We sought the share of Se replaced by S at which the lattice parameter a of HfPt2TeSe5 (Cm) reaches 18.5393 Å to within 0.0300 Å, using r2SCAN+D3(BJ) calculations in VASP. Runs are available at 0, 40, 60, 80 and 100 % and at no other settings.

The first run was performed at 100 % and gave 18.2509 Å. The result at the limiting setting was too low, which left a single direction open for the search. The value obtained with 60 % was 18.4168 Å. A straight line through the last two points reaches the target at about 30 %. The nearest available setting is 40 %, which gave 18.5445 Å. With this value inside the tolerance, the search was concluded.

The runs set out above are listed again below, in the order in which they were completed.

```
share replaced (%),a (Å)
100,18.2509
60,18.4168
40,18.5445
```